At which pressure does the change in volume per atom of ZrHfSe2O2 (Pmm2) equal -6.8 %, within 0.2 %? The question is answered by PBEsol calculations in CP2K. The setting can take only the values 2, 4, 6 and 8 GPa, and no others are available for calculation.

A first calculation at 4 GPa gives a value of -3.7 %. Since the value is too high and its dependence on the setting is not yet known, a further run is made at 2 GPa. It gives -1.9 %. The straight line through the two most recent points crosses the target at about 7.4 GPa. A run at 8 GPa, the nearest available setting, gives -6.7 %. As this is within the tolerance of the target value, no further runs were made. The search required three runs.